For 11 crystals that contain selenium, the transverse speed of sound is calculated successively with PBE+D3(BJ) in CP2K until one is found with a value of 1.54 km/s, within 0.03 km/s.

The table below gives the mean atomic mass, known in advance, for every candidate.

```
candidate  structure  mean atomic mass (u)
Cd2TeSe        P-4m2                   108
MgAlSe2I        P2/m                    67
Cd4TeSe3       P-43m                   102
Zn4Te3Se       P-43m                    90
Bi2SeO2       I4/mmm                   106
GaCu2BSe4        I-4                    65
SnSe2          Fd-3m                    92
ZnSe        wurtzite                    72
Cd6SeS5        P-4m2                    76
Cd4TeSe2S       P3m1                    96
ZnCd2SeS2       P3m1                    72
```

The choice of candidates rests on earlier findings for crystals that contain selenium, according to which their mean atomic masses and transverse speeds of sound mostly vary in opposite directions.

1. The search begins with Cd6SeS5, for which the calculation gives 1.77 km/s.
2. Since the value exceeds the target, the search turns to a crystal with a higher mean atomic mass, namely Zn4Te3Se (90 u). The result is 2.07 km/s.
3. The calculation for Zn4Te3Se departs from the target rather than approaching it. This indicates that other factors besides the mean atomic mass play a part. The search goes on. As the result is too high, Cd2TeSe is chosen next, its mean atomic mass of 108 u being higher. It produces 1.51 km/s.

This crystal is therefore the one sought, and the search concludes.